In this example we have 13 crystals of space group Imm2 and want to find one whose volume per atom is 24.551 Å³, within 0.800 Å³. The volume per atom is calculated for one candidate at a time, using PBEsol in the unnamed plane-wave code. Before calculating anything, we collect the known mean atomic mass of every candidate in a table.

| candidate | mean atomic mass (u) |
|---|---|
| KCrBiO3 | 58.0 |
| Ca3MgSe4 | 57.6 |
| AlGa4Bi5 | 135.1 |
| Ti2RuMoN2 | 53.5 |
| Hf2Ti2VN5 | 57.4 |
| ScGa2N3 | 37.7 |
| Al2Ga3P5 | 41.8 |
| Hf2Ti2NbN5 | 61.6 |
| Zn2CdSe3 | 80.0 |
| MgZn4O5 | 36.6 |
| Cs2NF | 74.7 |
| Ga2InSb3 | 103.3 |
| Hf2Ti2TaN5 | 70.4 |

Earlier results for crystals of space group Imm2 show that those with a higher mean atomic mass mostly have a larger volume per atom as well, and we can use this to guide our choice.

1. We begin with Al2Ga3P5, whose volume per atom comes out as 20.261 Å³.
2. That falls short of the target, so we move to a higher mean atomic mass and calculate Hf2Ti2VN5 (57.4 u). The result is 10.075 Å³.
3. The result for Hf2Ti2VN5 has moved away from the target, against our rule of thumb, which shows that the mean atomic mass is not all that matters. We continue the search from here. To bring the value up toward the target, we pick a crystal with a higher mean atomic mass, namely Ga2InSb3 with 103.3 u. It yields 30.463 Å³.
4. Estimate by straight line: mean atomic mass ≈ 90.0 u. Next Zn2CdSe3 (80.0 u): 24.118 Å³.

This crystal therefore meets the target of 24.551 Å³ within the tolerance, and the search stops after four runs.